The question here was which of the 15 crystals of space group I-4 that contain tellurium reaches a band gap of 1.447 eV to within 0.050 eV. I used HSE06@PBE in GPAW and calculated the candidates one after the other. The crystal structures used here had already been relaxed with PBEsol. Since the mean atomic mass was already available for all candidates, I collected it in this table.

```json
[
  {"candidate": "MgZnCd2Te4", "mean atomic mass (u)": 103},
  {"candidate": "In2CdTe4", "mean atomic mass (u)": 122},
  {"candidate": "HfSnTe4", "mean atomic mass (u)": 135},
  {"candidate": "ZnCd2HgTe4", "mean atomic mass (u)": 125},
  {"candidate": "Zn5Te4Se", "mean atomic mass (u)": 92},
  {"candidate": "AlInAg2Te4", "mean atomic mass (u)": 108},
  {"candidate": "GaInCdTe4", "mean atomic mass (u)": 115},
  {"candidate": "ZnIn2Te4", "mean atomic mass (u)": 115},
  {"candidate": "AlInHgTe4", "mean atomic mass (u)": 122},
  {"candidate": "LiIn2AgTe4", "mean atomic mass (u)": 107},
  {"candidate": "Li2AlGaTe4", "mean atomic mass (u)": 78},
  {"candidate": "NaLiGa2Te4", "mean atomic mass (u)": 85},
  {"candidate": "GaInAg2Te4", "mean atomic mass (u)": 114},
  {"candidate": "AlGaAg2Te4", "mean atomic mass (u)": 103},
  {"candidate": "Al2CdTe4", "mean atomic mass (u)": 97}
]
```

Among crystals of space group I-4 that contain tellurium, a higher mean atomic mass mostly goes with a smaller band gap, according to earlier results. This helped me decide which candidate to try.

1. I started with ZnIn2Te4, which gave 1.583 eV.
2. Since the result was above the target, I moved to a higher mean atomic mass and tried In2CdTe4 (122 u), which gave 1.473 eV.

So this is the crystal I was searching for, and I stopped at this point.